# The density of crystals of space group R3m: finding a match to a target

Which of 14 crystals of space group R3m has a density of 6.03 g/cm³, within 0.10 g/cm³? The density is calculated with PET-OMAD-S in UPET, one candidate at a time. The mean atomic mass of each candidate is already known:

```
candidate	mean atomic mass (u)
Ti3VC2N2	30.82
InBSb2	92.29
Ga5Sb2As2P	77.30
GaIn3SbP3	78.61
Al3GaAs3P	50.80
Al3Ga2AsN4	35.13
In5Sb3As2	108.92
Ga2SbP	73.05
Zn4CdTe5	101.19
Sr3VPO8	36.37
Cd4Hg4TeSe4S3	111.98
PtGe4Te2Se3	97.77
TaMoN	96.97
Si3Ge4Sn2C	62.42
```

In earlier results for crystals of space group R3m, mean atomic mass and density mostly rise together, a higher mean atomic mass coming with a higher density. The next candidate is chosen accordingly.

1. First comes GaIn3SbP3, which gives 5.01 g/cm³.
2. That is too low, so a crystal with a higher mean atomic mass comes next: InBSb2, with 92.29 u. It gives 6.09 g/cm³.

Being close enough to 6.03 g/cm³, this crystal ends the search.